The aim is to find the thickness of a film with (0001) faces at which the mean nearest-neighbour distance of Fe2Ni (CdI2 type) reaches 2.3444 Å, within 0.0030 Å, using PBEsol calculations in Quantum ESPRESSO. The available settings are 4.8, 7.2, 9.7 and 12.1 Å, and runs at settings in between are not possible.

At 9.7 Å, the first result is 2.3574 Å. Next comes 4.8 Å, because the value is too high and one run alone does not tell which way to go. This gives 2.3219 Å. Next, 7.2 Å is chosen because it lies between 4.8 Å and 9.7 Å, whose results enclose the target. It gives 2.3460 Å. Here the result falls within the tolerance around the target 2.3444 Å, and the search ends.

Below, the runs described in this report are given in the order in which they were performed.

```
thickness (Å)	mean nearest-neighbour distance (Å)
9.7	2.3574
4.8	2.3219
7.2	2.3460
```